## Search over share of Ag replaced by Ni for the wanted density of Al3Ag2 (P-3m1)

For Al3Ag2 (P-3m1), we are looking for the share of Ag replaced by Ni that gives a density of 5.51 g/cm³ within 0.04 g/cm³. Each run is a PBEsol calculation in the unnamed plane-wave code. Runs are only possible at 0, 25, 50, 75 and 100 %.

First up is the run at 100 %, which gives 4.88 g/cm³. A value that is too low from the very end of the range narrows things down to one side. Our next run therefore used 75 %, and it returned 5.13 g/cm³. We are heading the right way and need to go further, so the next run is at 25 %. It comes out at 5.51 g/cm³. With that inside the tolerance, we can stop. The search used three runs altogether.